# Volume per atom of Mg2IBr3 (P3m1) as a function of pressure

The search described here concerns the pressure at which the volume per atom of Mg2IBr3 (P3m1) attains 26.258 Å³, allowing a deviation of 0.100 Å³. It relies on calculations with r2SCAN+rVV10, run in VASP 6.6.1. For this purpose, computations are limited to the values 0, 1, 2 and 3 GPa.

The starting point is 0 GPa, which gives 28.352 Å³.

It is known that pressure lowers the volume per atom. As the value at this stage is too high, the search proceeds to 2 GPa, which gives 26.262 Å³.

This value lies within the tolerance, and the search concludes.